We search 14 crystals that contain indium for one whose band gap equals 0.831 eV within 0.100 eV. Each candidate requires a calculation with HSEsol, carried out in VASP 6.6.1. The geometries entering these calculations come from an earlier relaxation with PBEsol.

The following table gives the known mean atomic mass of every candidate.

| candidate | structure | mean atomic mass (u) |
|---|---|---|
| Zn2GaIn3O8 | R-3m | 48 |
| GaInBi2 | P-4m2 | 151 |
| AlIn3Sb4 | P3m1 | 107 |
| In2TeS | P2_1/m | 97 |
| AlIn2SbAs2 | Imm2 | 88 |
| NbInO4 | Cmmm | 45 |
| InCuSe2 | I-42d | 84 |
| ScInN2 | Pmm2 | 47 |
| YScIn2N4 | R-3m | 52 |
| In4Sb3P | P-43m | 107 |
| InAlN2 | Cm | 42 |
| Al2InN3 | P-3m1 | 35 |
| GaIn3Sb3As | Pmm2 | 107 |
| AlInAs2 | P-4m2 | 73 |

Since earlier results for crystals that contain indium show that a higher mean atomic mass mostly comes with a smaller band gap, the candidates are chosen with this in mind.

We begin with GaInBi2, which gives 0.000 eV.

Since the value lies below the target, AlIn3Sb4 follows, with its lower mean atomic mass of 107 u. It yields 0.713 eV.

A straight line through the last two results puts the target at a mean atomic mass of about 100 u. Of the remaining candidates, In2TeS comes nearest (97 u), and it gives 0.776 eV.

This agrees with the target of 0.831 eV within the tolerance, which identifies the crystal sought after three runs.